At which share of Nb replaced by Zr does the mean nearest-neighbour distance of Ta3Nb3Sn2 (Pmm2) come to 2.6779 Å, within 0.0050 Å? This is determined below with PBEsol in Quantum ESPRESSO 7.5. The settings considered here are restricted to 0, 33.3, 66.7 and 100 %.

The first run, at 33.3 %, yields 2.6873 Å. The value is too high. To determine which way the setting should be changed, a further run is performed at 66.7 %, which gives 2.7077 Å.

The change moved the value away from the target. A run on the opposite side, at 0 %, yields 2.6646 Å. None of the available settings reproduces 2.6779 Å within the tolerance. It lies between the values for the adjacent settings 0 % and 33.3 %, of which 33.3 % is the closer, with 2.6873 Å. A straight line through both results reaches the target at approximately 20 %.